Calculations with HSE06@PBE in GPAW are used to find out which biaxial strain in the (11-20) plane brings the band gap of GaInO3 (R3c) to 3.355 eV, to within 0.010 eV. The crystal structures used here had been relaxed beforehand with a different method, r2SCAN. It should be kept in mind that runs are possible only at -1.6, -0.8, 0, +0.8 and +1.6 %.

The search starts at +0.8 %, where the result is 3.216 eV. This is lower than the target. To see which direction helps, a second run is made at -0.8 %, with a result of 3.359 eV. With this value inside the tolerance, the search is finished.